For 9 films that contain bismuth, the ionisation energy is calculated with HSE06 in VASP, candidate by candidate, until one reaches 4.45 eV within 0.09 eV. A prior relaxation with PBE provided the crystal structures for these calculations.

For each candidate, the band gap is already known from earlier calculations:

| candidate | crystal structure | film | band gap (eV) |
|---|---|---|---|
| CaMg2BiAs(11-20) | – | 10 Å, As at the surface | 1.1 |
| In4BiSbP2(11-20) | – | 9 Å, Bi at the surface | 1.4 |
| CaMg2Bi2(11-20) | P-3m1 | 7.2 Å | 0.8 |
| YPb2BiP2S2(110) | – | 12 Å, Bi at the surface | 0.2 |
| SrBiBrO2(100) | Cmcm | 8.8 Å | 2.4 |
| BiF3(100) | Pnma | 9.8 Å | 5.8 |
| BiSbSe3(100) | Pnma | 5.8 Å | 1.5 |
| AlInBiSb(11-20) | R3m | 9.2 Å | 1.1 |
| Mg2Sn2BiAs3(11-20) | – | 9 Å, Bi at the surface | 0.8 |

In films that contain bismuth, the ionisation energy is mostly higher when the band gap is larger, as earlier results show. The search uses this trend to pick candidates.

For BiSbSe3(100), the first candidate, the result is 5.81 eV. The result is too high, so the next candidate has a smaller band gap: YPb2BiP2S2(110), with 0.2 eV. It gives 3.77 eV. To raise the result, the search moves to a larger band gap, choosing CaMg2Bi2(11-20) (0.8 eV). Its result is 4.49 eV. That is within the tolerance, which ends the search with this crystal.